The question here is which of 12 crystals that contain tungsten has a density of states near the Fermi level of 0.403 states/eV per atom, to within 0.030 states/eV per atom. I calculated the density of states near the Fermi level of the candidates one after another with PBE, using FLEUR. The structures used here had been relaxed with PBEsol in advance.

For all candidates the mean atomic mass is available beforehand. I list it in the following table.

| candidate | structure | mean atomic mass (u) |
|---|---|---|
| ZrHfWC3 | P3m1 | 81.6 |
| Zn3W | Cu3Au type | 95.0 |
| NbReW2 | P4mm | 161.7 |
| WP2 | C2/m | 81.9 |
| W2Si3C5 | P3m1 | 51.2 |
| W3Mo | R-3m | 161.9 |
| NiW | Pmm2 | 121.3 |
| NbWSi4 | P4/mmm | 64.8 |
| TaWC2 | P-6m2 | 97.2 |
| VWN2 | P-6m2 | 65.7 |
| TaW2Mo | Cmm2 | 161.1 |
| WGe | Pmma | 128.2 |

Within crystals that contain tungsten, earlier calculations show that the density of states near the Fermi level mostly rises together with the mean atomic mass, such that a higher mean atomic mass means a higher density of states near the Fermi level. The search followed this trend.

My first calculation was for NbReW2, giving 0.493 states/eV per atom.

The value exceeds the target. I therefore chose a candidate with a lower mean atomic mass, namely TaW2Mo (161.1 u), and obtained 0.388 states/eV per atom.

The crystal thus meets the criterion, and the search was complete after two runs.